## Finding the strain along [001] under uniaxial stress at which KLaTi2O6 (Pmm2) reaches a target minimum direct gap

The task is to bring the minimum direct gap of KLaTi2O6 (Pmm2) to 2.421 eV, within 0.020 eV, by changing the strain along [001] under uniaxial stress. Each run is a PBE calculation in VASP. The choice is limited to -2.4, -1.2, 0, +1.2 and +2.4 %. A run at a setting in between is not possible.

We start at -1.2 %. The result is 2.374 eV.

This is too low. One run does not show which way to go, so we try 0 %. It gives 2.463 eV.

No setting meets the target. The target of 2.421 eV lies between the results for -1.2 % and 0 %, which are neighbours. Neither result is within the tolerance. The closest is 0 %, with 2.463 eV. A straight line between the two results reaches 2.421 eV at about -0.6 %.